The task is to find, among 8 films with (0001) faces, one with an ionisation energy of 5.05 eV, to within 0.10 eV. Each candidate needs its own HSEsol calculation in VASP. Before these calculations, another method, r2SCAN, relaxed the structures. The following table shows, for each candidate, the band gap that earlier calculations report.

```
candidate     crystal structure              film  band gap (eV)
Y2O3(0001)                P-3m1            17.4 Å          5.624
C(0001)                P6_3/mmc  16.5 Å, H-capped          3.116
Na3Bi(0001)            P6_3/mmc            14.4 Å          0.453
GeO2(0001)               P3_221             5.7 Å          3.810
ScInO3(0001)                R-3             4.8 Å          3.546
Sn3N4(0001)              P6_3/m             8.6 Å          0.952
Te(0001)                 P3_121             6.0 Å          0.529
Ge(0001)               P6_3/mmc   6.7 Å, H-capped          1.443
```

Past results for films with (0001) faces guide the search. In these crystals a larger band gap mostly means a higher ionisation energy.

GeO2(0001) comes first, with an ionisation energy of 9.36 eV. The result lies above the target. You move to a smaller band gap and pick Na3Bi(0001) (0.453 eV), which yields 3.17 eV. A straight line through the two latest results reaches the target at a band gap of about 1.473 eV. The best match left is Ge(0001) (1.443 eV), and it yields 4.98 eV. That matches the target of 5.05 eV, and the search ends after three runs.